### Which of the crystals of two elements has the mean nearest-neighbour distance we need

To find which of 10 crystals of two elements has a mean nearest-neighbour distance within 0.0300 Å of 2.4454 Å, I calculated the candidates in turn with PBE, using VASP 6.6.1.

For guidance I used the known mean atomic mass of each candidate, given in this table.

| candidate | mean atomic mass (u) |
|---|---|
| V3Ga (Cmmm) | 55.64 |
| FeNi3 (Pmmm) | 57.98 |
| Ti2Ga (P6_3/mmc) | 55.15 |
| In5Bi (R-3m) | 130.51 |
| GaC6 (P6/mmm) | 20.26 |
| YN (rock salt) | 51.46 |
| ReW3 (P4_2/mmc) | 184.43 |
| NbZn3 (Cu3Au type) | 72.26 |
| CuO2 (Cmcm) | 31.85 |
| RuO2 (Pa-3) | 44.36 |

Earlier results for crystals of two elements show that those with a higher mean atomic mass mostly have a larger mean nearest-neighbour distance, so I used that to guide my choice.

The first candidate was GaC6. Its mean nearest-neighbour distance is 1.7218 Å. Too low. Next I took NbZn3, whose mean atomic mass is higher (72.26 u), and got 2.7861 Å. Following a straight line through the last two results, the target lies at a mean atomic mass of about 55.61 u. The nearest crystal left is V3Ga (55.64 u), and its result was 2.6033 Å. The last two points, on a straight line, suggest a mean atomic mass of about 41.28 u. Among those left, RuO2 is nearest with 44.36 u. It came out at 1.9947 Å. Joining the last two results with a straight line, I expected the target at a mean atomic mass of roughly 52.71 u. So I took YN (51.46 u) and got 2.4521 Å. So this one fits, and I did not need to look further.